# Volume per atom of ZnSnSeC (I2_12_12_1) as a function of strain along [010] under uniaxial stress

We want the strain along [010] under uniaxial stress at which ZnSnSeC (I2_12_12_1) has a volume per atom of 18.741 Å³, with a tolerance of 0.005 Å³. Each run is a PBEsol+U calculation in VASP. The available settings are -1.5, -0.75, 0 and +0.75 %. Values between them cannot be run.

Starting at 0 %, the calculation gives 18.771 Å³. The next run uses -1.5 % and gives 18.707 Å³. This choice follows from two facts: the value so far is too high, and stretching a crystal usually gives it more volume.

The linear estimate from the last two runs is about -0.70 %. At -0.75 %, the nearest available setting, the result is 18.740 Å³. This lies within the tolerance around the target, and the search is complete after three runs.